**Finding the number of layers at which SnSe2 (CdI2 type) reaches a target minimum direct gap**

At which number of layers does the minimum direct gap of SnSe2 (CdI2 type) reach 1.53 eV, within 0.01 eV? This question is answered by calculations with HSE06@PBE in GPAW 26.7.0. The geometries entering these calculations come from an earlier relaxation with PBE+D3(BJ). The setup permits calculations at 1, 2, 3 and 4 layers, and no other values can be chosen.

We begin at 4 layers and obtain 1.49 eV.

An extreme setting was tried first. Its result falls short of the target, which leaves settings on one side only. Next: 3 layers, with 1.53 eV. This agrees with the target of 1.53 eV within the tolerance, which concludes the search after two runs.